The question is at which strain along [100] under uniaxial stress the mean nearest-neighbour distance of MgAg6 (I4/mmm) reaches 2.859 Å, within 0.001 Å. I answered it with vdW-DF-cx calculations in SIESTA. The choice is limited to -1, -0.5, 0, +0.5 and +1 %, so any answer has to be one of those.

I started at 0 %, which gives 2.864 Å. Too high, but a single run doesn't show the trend. A second run at -0.5 % gives 2.867 Å.

The linear estimate through the last two runs is about +0.83 %. Running the nearest setting, +1 %, gives 2.859 Å. That meets the target within the tolerance, and the search ends here.